Task: set the strain along [110] under uniaxial stress so that the volume per atom of ZnGeP2 (I-42d) is 19.798 Å³, within 0.010 Å³. Method: PET-OMAD-S. Program: UPET. Runs are possible only at 0, +1, +2 and +3 %.

Start at +2 %. The run gives 19.897 Å³. The value is too high. We know that stretching a crystal usually gives it more volume. So we move to +1 %. The result is 19.801 Å³. This matches 19.798 Å³ within the tolerance. The search stops after two runs.